# Search for a wanted effective electron mass among crystals of two elements

We look for a crystal with an effective electron mass of 0.594 mₑ, within 0.020 mₑ, among 11 crystals of two elements. Candidates are calculated one at a time with WC, using GPAW.

From earlier calculations, the band gap is already known for each candidate. The values are as follows.

```
candidate    structure  band gap (eV)
BP         zinc blende          1.148
BP            wurtzite          0.867
NaN3              R-3m          4.074
SrSe         CsCl type          1.245
PbCl2           rutile          2.866
K3Sb             Fm-3m          0.862
AlAs       zinc blende          1.336
GeO2          P4_12_12          3.231
InP        zinc blende          0.542
SiO2          P4_12_12          5.628
TiC        zinc blende          0.368
```

The selection is guided by a trend seen in earlier results for crystals of two elements: a larger band gap mostly comes with a larger effective electron mass.

Starting with TiC, the calculated effective electron mass is 0.511 mₑ. That is too low. A candidate with a larger band gap is needed, so K3Sb (0.862 eV) comes next and gives 0.123 mₑ. The result for K3Sb moved away from the target, against the rule of thumb, so the band gap does not settle the matter on its own. The search continues. Since the value is too low, the next choice is PbCl2, with a larger band gap of 2.866 eV. The result is 0.584 mₑ. With this result, the search for a crystal near 0.594 mₑ is complete.